Crystals of three elements: locating a crystal with a prescribed transverse speed of sound

From 11 crystals of three elements, a crystal with a transverse speed of sound of 2.306 km/s, within 0.060 km/s, was sought. Each candidate was calculated individually with MACE-MPA-0 in MACE 0.3.16. Values of the mean nearest-neighbour distance from earlier calculations are given for all candidates in the table that follows.

| candidate | mean nearest-neighbour distance (Å) |
|---|---|
| Co2CuW (P3m1) | 2.5169 |
| AlGa2As3 (P3m1) | 2.4788 |
| Ce2HfO6 (Immm) | 2.2536 |
| MgZn5O6 (P31m) | 1.9967 |
| HfSnS4 (Imma) | 2.5701 |
| NbWC (P4/nmm) | 2.1306 |
| Na4PbO3 (Cc) | 2.2447 |
| InCuSn2 (P-6m2) | 2.7867 |
| RbNbO3 (cubic perovskite) | 2.2208 |
| Gd3GaO6 (R3) | 2.1244 |
| Nb5VN6 (P-6) | 2.0734 |

For crystals of three elements, previous results indicated that a larger mean nearest-neighbour distance was mostly accompanied by a lower transverse speed of sound. This trend was used to choose the next candidate. A first calculation for Nb5VN6 yielded a transverse speed of sound of 3.356 km/s. The value was above the target. A crystal with a larger mean nearest-neighbour distance, AlGa2As3 at 2.4788 Å, was calculated next and yielded 2.721 km/s. A linear estimate from the two most recent results put the target near a mean nearest-neighbour distance of 2.7437 Å. The closest remaining candidate was InCuSn2, with 2.7867 Å, which yielded 1.294 km/s. The straight line through the previous two results reached the target at a mean nearest-neighbour distance of about 2.5683 Å. Among those left, HfSnS4 was nearest, at 2.5701 Å, and its result was 2.197 km/s. From the last two results, a straight line indicated a mean nearest-neighbour distance of about 2.5440 Å. Of the crystals not yet calculated, Co2CuW (2.5169 Å) was closest and gave 2.285 km/s. This crystal was therefore the one sought, and the search ended.